Pressure needed for a given lattice parameter a in In4SeS5 (C2)

In4SeS5 (C2): the pressure that gives a lattice parameter a of 11.59 Å within 0.01 Å is sought. Each run uses PBE in SIESTA. Only 0, 1, 2 and 4 GPa are open for calculation.

Starting at 0 GPa: 11.78 Å. As pressure usually shortens the lattice parameters, a value that is too high calls for a step toward 1 GPa. That run gives 11.73 Å. Drawing a line through the last two results gives about 3.8 GPa. At 4 GPa the result is 11.59 Å. 11.59 Å at 4 GPa is within tolerance. Search closed after three runs.